We wanted to find the biaxial strain in the (001) plane at which the volume per atom of TiTaW2Mo4 (P4/mmm) came to 15.76 Å³, within 0.02 Å³, and answered this with PBEsol calculations in GPAW. Only 0, +0.75, +1.5 and +2.25 % were open to calculation, so the answer had to be chosen from among these values.

Starting at +1.5 %, we found 15.92 Å³. Given a value that was too high, and given that stretching a crystal usually gives it more volume, the search moved to 0 %. The calculation returned 15.61 Å³. The linear estimate from the last two runs was about +0.73 %. The closest setting available was +0.75 %, and it gave 15.76 Å³. This was within the tolerance of the target, and the search ended after three runs.